### Matching a wanted Debye temperature among crystals of space group P4/mmm

Which of 12 crystals of space group P4/mmm has a Debye temperature of 510.70 K, within 10.00 K? To find out, the Debye temperature is calculated with PBEsol in SIESTA, one candidate at a time. From earlier calculations, the volume per atom of each candidate is already known:

| candidate | volume per atom (Å³) |
|---|---|
| TiTaRu2 | 14.9 |
| CaHfSO2 | 16.7 |
| BaSrSbCl | 35.6 |
| MgCdO2 | 11.6 |
| BaSrPCl | 30.4 |
| SrSn2PbO6 | 13.8 |
| CaSnSe2 | 26.3 |
| TaSF2 | 19.0 |
| Ba2ZrTaO6 | 14.1 |
| Na2BrCl | 24.3 |
| BaSrBiCl | 36.7 |
| BaSrAsCl | 31.8 |

Among crystals of space group P4/mmm, a larger volume per atom has mostly gone with a lower Debye temperature in earlier results, and the search uses this to pick candidates. Calculated first, CaHfSO2 yields a Debye temperature of 466.03 K. The value falls short, which calls for a smaller volume per atom. Next comes Ba2ZrTaO6, with 14.1 Å³, and it yields 498.38 K. If the last two results are joined by a straight line, the target falls at a volume per atom of roughly 13.1 Å³. Of the remaining crystals, SrSn2PbO6 (13.8 Å³) is nearest, and it yields 474.77 K. Here the rule of thumb fails: SrSn2PbO6 takes the result away from the target. Clearly the volume per atom is not the whole story, and the search goes on. Since the result is too low, the search turns to MgCdO2, whose volume per atom is smaller at 11.6 Å³. Its result is 506.01 K. MgCdO2 gives 506.01 K, close enough to 510.70 K, and the search is complete after four runs.